### Matching a wanted ionisation energy within films that contain sodium

We search 14 films that contain sodium for an ionisation energy of 3.482 eV, within 0.200 eV, calculating one candidate at a time with r2SCAN in VASP. Each crystal structure had been relaxed with PBEsol beforehand.

The table lists the band gap of every candidate, taken from earlier calculations.

```
candidate       crystal structure                     film  band gap (eV)
NaGaTe2(101)               I4/mcm                   13.0 Å            1.1
Na3Sb(0001)              P6_3/mmc                    4.7 Å            1.0
NaLiS2(010)                  C2/m                   11.4 Å            1.4
NaCo2AgO4(010)               C2/m                    5.7 Å            0.7
NaF(110)                rock salt                   16.4 Å            5.8
NaLi9O5(311)                    –  14 Å, Na at the surface            1.8
NaCoO2(11-20)                R-3m                    8.7 Å            0.5
NaBr(001)               rock salt                    5.9 Å            5.2
NaMgF3(100)                  Pnma                    8.2 Å            6.8
NaSnN(11-20)               P6_3mc                   10.0 Å            0.9
NaBiTe2(11-20)                R3m                   10.5 Å            1.2
NaHO(010)                  P2_1/m                    5.1 Å            3.1
NaAgCl2(110)               P4/mmm                   11.0 Å            2.0
NaC(110)                 I4_1/acd                   11.8 Å            3.5
```

Among films that contain sodium, a larger band gap has mostly gone with a higher ionisation energy in earlier results, and the search uses this.

The first candidate is NaLiS2(010), with an ionisation energy of 4.947 eV.

This is too high, so a crystal with a smaller band gap is next: NaCoO2(11-20), with 0.5 eV. It gives 3.590 eV.

The search stops here, since this crystal meets the requirement. It took two runs.